We look for a crystal with a density of 10.5 g/cm³, within 0.3 g/cm³. There are 11 crystals of space group P3m1 to choose from. Each candidate is calculated on its own, with r2SCAN in the unnamed plane-wave code. We already know the mean atomic mass of all candidates. The table gives it.

```
candidate    mean atomic mass (u)
InAuPdSn                    134.2
Ga6PN5                       43.3
WSi2C3                       46.0
AlB5Sb6                      67.6
Si4GeC3                      27.6
AlSb2AsP2                    67.9
AlIn5Sb3As3                  99.3
InNiAuSn                    122.3
Mg3Cu3SeS5                   41.9
MgCd2NiO4                    46.5
TaVMoC3                      60.6
```

We use a trend from earlier results. In crystals of space group P3m1, a higher mean atomic mass usually comes with a higher density.

The search begins with Ga6PN5, which gives 5.7 g/cm³. Too low. We move to a higher mean atomic mass and choose AlIn5Sb3As3, whose mean atomic mass is 99.3 u. The result is 5.4 g/cm³. Against the rule of thumb, AlIn5Sb3As3 moves us away from the target. The mean atomic mass is clearly not all that counts. The search continues. With the value below the target, a candidate with a higher mean atomic mass is needed, and InAuPdSn (134.2 u) gives 10.5 g/cm³. This matches the target of 10.5 g/cm³. The search ends here.